A minimum direct gap of 0.7 eV, to within 0.1 eV, is sought among 10 crystals of space group P2/m. One candidate at a time is calculated with PBEsol in GPAW 26.7.0. Structural relaxation was carried out in advance with PBE.

Known values of the mean atomic mass are given for all candidates in the following table.

| candidate | mean atomic mass (u) |
|---|---|
| Mg5ZnO6 | 23.57 |
| Mg5HgO6 | 34.84 |
| ZnHgPb6Te8 | 158.12 |
| GaInSnO5 | 47.91 |
| ZnHgPb6Se8 | 133.81 |
| Pb6Te2SeS3 | 139.46 |
| Si2GeSnO8 | 31.29 |
| MgZnB4C4 | 18.10 |
| LaLuF6 | 53.48 |
| Li6LaYP4 | 32.78 |

For crystals of space group P2/m, a smaller minimum direct gap has mostly been found together with a higher mean atomic mass in earlier results, and candidates are chosen on this basis.

A first calculation is made for ZnHgPb6Te8, giving 0.5 eV.

Since the result is too low, a lower mean atomic mass is required. The candidate Pb6Te2SeS3 (139.46 u) gives 0.3 eV.

With Pb6Te2SeS3, the distance to the target increases, so the mean atomic mass cannot be the only relevant quantity. The search is carried on. As the value lies below the target, ZnHgPb6Se8 is selected, having a lower mean atomic mass of 133.81 u. It gives 0.7 eV.

The crystal looked for is thus identified, its result matching the target of 0.7 eV.